Which of these 13 crystals of space group Pmma has a transverse speed of sound of 2.105 km/s? We accept anything within 0.060 km/s and check candidates one by one with PBEsol calculations in VASP 6.6.1. From earlier calculations, we already know the volume per atom of each candidate:

| candidate | volume per atom (Å³) |
|---|---|
| CdAu | 18.243 |
| PtMo | 14.875 |
| ScInN2 | 13.926 |
| CaPbO2 | 15.899 |
| TaPt | 15.943 |
| NbPt | 15.870 |
| HfWO5 | 12.488 |
| MgZn | 17.152 |
| VPt | 13.774 |
| ScTi | 19.760 |
| PtRe | 14.603 |
| RuW | 14.563 |
| IrW | 14.747 |

For crystals of space group Pmma, earlier results suggest that a larger volume per atom mostly goes with a lower transverse speed of sound. That tells us which candidate to try. Starting with ScInN2, the transverse speed of sound is 3.238 km/s. The result exceeds the target, so a larger volume per atom is needed. MgZn has 17.152 Å³ and gives 2.102 km/s. That settles it: this is the crystal we were looking for, found after two runs.